Here we have 11 films with (11-20) faces. We want one whose ionisation energy is 5.91 eV, give or take 0.05 eV. The runs use WC in SIESTA, one candidate at a time. The crystal structures were relaxed beforehand with PBE. For each candidate, earlier calculations provide the band gap. The following table collects them.

```
candidate          crystal structure   film  band gap (eV)
AgBiAsI(11-20)                  P3m1  4.3 Å          1.167
Si2GeC(11-20)                    R3m  3.5 Å          0.602
AlInCdO4(11-20)                  R3m  5.0 Å          0.837
Ba2ScTaS6(11-20)                 R-3  7.1 Å          1.431
ZnGeAsP(11-20)                   R3m  4.0 Å          1.128
GaBP2(11-20)                    P3m1  3.5 Å          1.234
Sn2Pb3SeS4(11-20)                R3m  6.4 Å          0.545
HgSnCO(11-20)                    R3m  3.6 Å          0.829
LiNbO3(11-20)                    R3c  7.8 Å          2.945
ZnAlInO4(11-20)                  R3m  4.9 Å          1.246
Ga2InAs3(11-20)                 P3m1  6.3 Å          0.442
```

We choose the next candidate with a rule from earlier results. For films with (11-20) faces, the ionisation energy is mostly higher when the band gap is larger.

First we calculate HgSnCO(11-20). Its ionisation energy is 4.91 eV.

The result is too low. A crystal with a larger band gap should help. We choose ZnAlInO4(11-20), at 1.246 eV, and get 5.67 eV.

Linear estimate puts the band gap at about 1.378 eV, so Ba2ScTaS6(11-20) (1.431 eV) is next. It gives 5.89 eV.

This is the crystal we want. It took three runs to find it.